Let us find the pressure at which LaInPd2 (P6_3/mmc) reaches a lattice parameter a of 4.615 Å, to within 0.004 Å. We try settings one at a time, calculating each with CP2K 2026.2 at the PBEsol level. Only the settings 0, 2, 4 and 8 GPa are open to us, so we work with these.

The first run, at 0 GPa, gives 4.641 Å. The current value is too high, and pressure usually shortens the lattice parameters. Both together point to 2 GPa as the next setting. Running it gives 4.617 Å. This meets the target of 4.615 Å within the tolerance, which took two runs in all.